Finding the strain along [110] under uniaxial stress that gives Ti3AlN (Pm-3m) a target transverse strain

This search looks for the strain along [110] under uniaxial stress at which Ti3AlN (Pm-3m) reaches a transverse strain of -0.4 %, within 0.1 %. I ran the calculations with MACE-MPA-0+D3(BJ) in MACE. The available settings are limited to -3, -1.5, +1.5 and +3 %, and I have no runs at any other value.

The first run, at -1.5 %, gave 0.4 %. At this point the result is too high. I know that a crystal that is stretched in one direction usually shrinks across it, so the next setting to try is +3 %. It gave -0.8 %. From a straight line through the last two runs I expected the target near +1.5 %. The run at +1.5 %, the nearest setting, gave -0.4 %. The result lies within the tolerance of the target, so no further runs are needed.

The following table gives each run I performed, in the order in which it was done.

```
strain (%)  transverse strain (%)
-1.5                          0.4
3                            -0.8
1.5                          -0.4
```